For Mg3Sb2 (P-3m1), a mean nearest-neighbour distance of 2.892 Å is wanted, within 0.002 Å. The biaxial strain in the (10-10) plane that gives it is found from PW91 calculations in SIESTA. No settings other than -3, -2, -1 and 0 % can be used for the runs.

At 0 %, a first value of 2.914 Å is obtained. -2 % is chosen next. The reason is that the current value is too high and stretching a crystal usually moves its atoms apart. The run at -2 % gives 2.891 Å. The result is close enough to 2.892 Å, and the search is complete.